## Searching crystals with the Heusler structure that contain ruthenium for a given density of states near the Fermi level

Among 11 crystals with the Heusler structure that contain ruthenium, we look for one with a density of states near the Fermi level of 1.453 states/eV per atom, within 0.060 states/eV per atom, calculating each candidate separately with LDA in VASP. The mean nearest-neighbour distance of each candidate is known from earlier calculations and is listed below.

```
candidate	mean nearest-neighbour distance (Å)
Al2RhRu	2.5564
TaAlRu2	2.6382
TaCuRu2	2.6115
LiIn2Ru	2.7588
TaInRu2	2.7124
TiAlRu2	2.5911
TiTaRu2	2.6643
Co2RuSi	2.4445
Al2NiRu	2.5108
Al2CoRu	2.4991
NbAlRu2	2.6374
```

Earlier results indicate that, for crystals with the Heusler structure that contain ruthenium, the density of states near the Fermi level is mostly lower where the mean nearest-neighbour distance is larger. The choice of candidates follows this pattern.

Calculating TaAlRu2 first gives a density of states near the Fermi level of 0.043 states/eV per atom. Too low. A smaller mean nearest-neighbour distance should help, so Co2RuSi (2.4445 Å) comes next and yields 1.632 states/eV per atom. A linear estimate based on the last two results points to a mean nearest-neighbour distance of about 2.4663 Å, and Al2CoRu, the nearest remaining candidate at 2.4991 Å, yields 0.578 states/eV per atom. No match was found. The expected mean nearest-neighbour distance lies between 2.4445 Å and 2.4991 Å, based on the results collected and on the rule that steered the search. None of the candidates not yet tried falls inside this interval. The one that came closest was Co2RuSi, with 1.632 states/eV per atom.